At which biaxial strain in the (001) plane does the mean nearest-neighbour distance of Al2AsP (P-4m2) reach 2.4023 Å, within 0.0010 Å? Calculations with PBE+D3(BJ) in GPAW are used to find it. No settings other than -1, 0, +1 and +2 % can be run.

A first calculation at +2 % yields 2.4105 Å. The current value is too high. Since stretching a crystal usually moves its atoms apart, the next run uses 0 %, which gives 2.3945 Å. A straight line through the last two runs reaches the target at about +1.0 %. The nearest available setting is +1 %, which gives 2.4025 Å. This is within the tolerance, and the search ends after three runs.

The following table gives all runs in the order in which they were carried out.

<table>
<tr><th>strain (%)</th><th>mean nearest-neighbour distance (Å)</th></tr>
<tr><td>2</td><td>2.4105</td></tr>
<tr><td>0</td><td>2.3945</td></tr>
<tr><td>1</td><td>2.4025</td></tr>
</table>